Question: which of 14 crystals that contain bismuth has a volume per atom of 13.25 Å³, within 0.60 Å³? Volume per atom was calculated one candidate at a time with SevenNet-l3i5 in SevenNet 0.13.0.

The table lists the candidates and their mean atomic mass, which is known in advance.

| candidate | structure | mean atomic mass (u) |
|---|---|---|
| Ni4BiAs3 | Pmm2 | 84 |
| Ba2PbBiS6 | C2/m | 88 |
| AuSn2Bi2 | C222 | 170 |
| Cr3NiBi4 | P-3m1 | 131 |
| ScInBi2O6 | R3 | 67 |
| LiBiO2 | P6_3/mmc | 62 |
| MgBi2O6 | C2/m | 60 |
| ScBiO3 | P3m1 | 60 |
| ZnPd6BBi | P-6 | 103 |
| SrCuBiO3 | Cmcm | 68 |
| PdBi2 | C2/m | 175 |
| Zr6BiSb | P-6m2 | 110 |
| MgBiSbO6 | P4_2nm | 50 |
| NiBiO3 | R-3c | 63 |

Earlier results for crystals that contain bismuth show that those with a higher mean atomic mass mostly have a larger volume per atom. That guides the choice here.

First candidate: MgBiSbO6, with a volume per atom of 12.54 Å³.

Below target, so the next candidate has a higher mean atomic mass: ScBiO3 at 60 u. It gives 13.66 Å³.

This crystal meets the target within the tolerance. Total: two runs.